## A search among films with (11-20) faces for a given net spin moment per atom

The question here is which of 9 films with (11-20) faces has a net spin moment per atom of 0.743 μB, within 0.030 μB. The net spin moment per atom is calculated one candidate at a time with PBEsol in GPAW. The table below gives the mean nearest-neighbour distance of the candidates, as obtained in earlier calculations.

```
candidate         crystal structure                    film  mean nearest-neighbour distance (Å)
CrCuS2(11-20)                   R3m                   3.5 Å                                 2.22
CoRh(11-20)                    R-3m                   5.2 Å                                 2.45
CoCu(11-20)                    R-3m                   4.9 Å                                 2.37
CrFeTeSe(11-20)                P3m1                   3.9 Å                                 2.43
KCrS2(11-20)                   R-3m                   7.2 Å                                 2.50
CoCu2(11-20)              CdI2 type                   3.7 Å                                 2.38
Ta2MnB6(11-20)                    –  9 Å, Mn at the surface                                 1.94
CoPd(11-20)                 WC type                   4.0 Å                                 2.39
Mn2Al3B10(11-20)                  –  8 Å, Mn at the surface                                 1.89
```

Since earlier results for films with (11-20) faces show that a larger mean nearest-neighbour distance mostly goes with a larger net spin moment per atom, the mean nearest-neighbour distance serves as a guide in this search.

For Mn2Al3B10(11-20), the first crystal calculated, the result is 0.284 μB. That is below the target, so we choose CrCuS2(11-20), whose mean nearest-neighbour distance of 2.22 Å is larger. It gives 0.750 μB. This crystal therefore meets the requirement, which completes the search.